The target is a Fermi velocity of 5.220 ×10⁵ m/s for TiWN (P3m1), within 0.020 ×10⁵ m/s. The setting to vary is the strain along [0001] under uniaxial stress. Each run uses PBE in ABINIT. The search is limited to the settings -3, -1.5, 0, +1.5 and +3 %.

The first run is at +3 %. It gives 4.974 ×10⁵ m/s. An extreme setting was tried first. The value there is too low. Only one direction is left open. Setting +1.5 % is run next. It yields 5.123 ×10⁵ m/s. The linear estimate from the last two runs is about +0.5 %. We run the nearest setting, 0 %. The result is 5.212 ×10⁵ m/s. That lies within the tolerance. The search took three runs.